Which of the 13 crystals that contain titanium has a Young's modulus of 158.74 GPa? A result within 10.00 GPa is accepted, and the Young's modulus is obtained for each candidate separately from PET-MAD-S 1.6 calculations in UPET. The formation energy of each candidate is known from earlier calculations and is listed in the table below.

```
candidate           formation energy (eV/atom)
TiSn2N4 (I-42d)                         -0.378
TiNbC2 (P4/mmm)                         -0.897
Ti2SiC (R-3m)                           -0.831
YTi2AlN4 (P-42m)                        -1.508
Ti3PtSi4 (P2_1/m)                       -0.634
Zr3Hf3TiN7 (I4mm)                       -1.927
HfTiCu2Ge2 (Cmcm)                       -0.507
HfTi5CN5 (Cm)                           -1.846
Zr2Ti2NbWN6 (P3m1)                      -1.457
Ti2TaNbSi4 (Pmm2)                       -0.410
ZrTiN (Pmn2_1)                          -1.395
Ti2TaNbSi8 (Pm)                         -0.479
TiCu2HgTe4 (I-42m)                      -0.323
```

For crystals that contain titanium, earlier results indicate that the Young's modulus is mostly lower where the formation energy is higher. This trend is used in choosing the next candidate. The first candidate is Ti2SiC, and its Young's modulus is found to be 253.15 GPa. A value above the target calls for a crystal with a higher formation energy. The choice falls on TiCu2HgTe4 (-0.323 eV/atom), which yields 35.09 GPa. If the last two results are joined by a straight line, the target corresponds to a formation energy of roughly -0.611 eV/atom. Among those not yet calculated, Ti3PtSi4 (-0.634 eV/atom) is nearest, and the result is 156.14 GPa. Since the target of 158.74 GPa is met within the tolerance, this crystal is taken as the answer.